At which strain along [100] under uniaxial stress does the effective hole mass of As2S3 (P-1) come to 1.22 mₑ, within 0.01 mₑ? The question is addressed by calculations with LDA, carried out in GPAW 26.7.0 with local orbitals. Structural relaxation preceded the calculations and was carried out with PBE+D3(BJ). Calculations are available only at -2.25, -1.5, -0.75 and 0 %, so the question can be answered only for these settings.

For the first run, at 0 %, the value obtained is 1.15 mₑ. Because the opening run at the extreme end of the range already produced a value below the target, the search could move in one direction only. At −0.75 % the result was 1.18 mₑ. A linear estimate based on the last two results gives about −1.75 %. At −1.5 %, the nearest available setting, the value is 1.24 mₑ. The target 1.22 mₑ falls between the results for −1.5 % and −0.75 %, which are adjacent settings. Both miss the tolerance. Closest: −1.5 %, at 1.24 mₑ. A straight line between the two results crosses the target near −1.25 %.